Calculations with r2SCAN+D3(BJ) in the unnamed code are used to find the biaxial strain in the (0001) plane at which ScGaIn2O6 (R3) has a minimum direct gap of 3.415 eV, to within 0.008 eV. Calculations are available for -3.6, -2.4, -1.2 and 0 % only.

Starting at -1.2 %, a value of 3.363 eV is obtained. As the result is too low and its dependence on the setting is not yet known, 0 % is tried as a second point. It yields 3.287 eV.

A straight line through the last two runs reaches the target at about -2.0 %. The nearest available setting, -2.4 %, gives 3.414 eV. This result lies within the tolerance, so no further runs are made.